Which of 8 films that contain gallium has an ionisation energy of 5.52 eV, within 0.05 eV? The ionisation energy was calculated with MS2 in VASP, one candidate at a time. Be aware that the structures were not relaxed with the same method. The relaxation was done earlier with PBEsol.

The table lists the band gap of the candidates, as obtained in earlier calculations.

| candidate | crystal structure | film | band gap (eV) |
|---|---|---|---|
| Al2GaIn3As3P3(010) | Cm | 12.3 Å | 1.35 |
| AlGaO3(11-20) | R-3 | 9.8 Å | 2.59 |
| MgAlGaO4(11-20) | R3m | 4.7 Å | 3.09 |
| Al2GaP2N(11-20) | P3m1 | 7.3 Å | 1.75 |
| AlGa4AsP4(100) | Imm2 | 7.8 Å | 1.36 |
| AlGaPN(11-20) | P3m1 | 5.2 Å | 1.58 |
| AlGaInP3(11-20) | P3m1 | 5.9 Å | 0.75 |
| GaInSb2(11-20) | R3m | 8.9 Å | 0.73 |

Among films that contain gallium, a larger band gap has mostly gone with a higher ionisation energy in earlier results, and the search uses this. First in line is MgAlGaO4(11-20). Its ionisation energy is 6.63 eV. The result lies above the target. We therefore moved to a smaller band gap and tried AlGaPN(11-20) (1.58 eV), which gives 5.52 eV. With 5.52 eV, AlGaPN(11-20) lies within tolerance, so the search ends after two runs.